We want the volume per atom of C (P6_3/mmc) to come to 5.50 Å³, within 0.02 Å³, and ask which biaxial strain in the (0001) plane achieves this. The answer comes from PBE calculations in CP2K. We can carry out runs at -2, -1, 0, +1 and +2 % and at no other settings.

Starting at 0 %, we find 5.74 Å³.

So far the value is too high. Physics gives a clear hint here: stretching a crystal usually gives it more volume. Following that hint, we move to −1 % and obtain 5.62 Å³.

By a straight-line estimate from the two latest runs, we need about −2.0 %. The closest setting is −2 %, which gives 5.51 Å³.

This is within the tolerance, and the search ends here after three runs.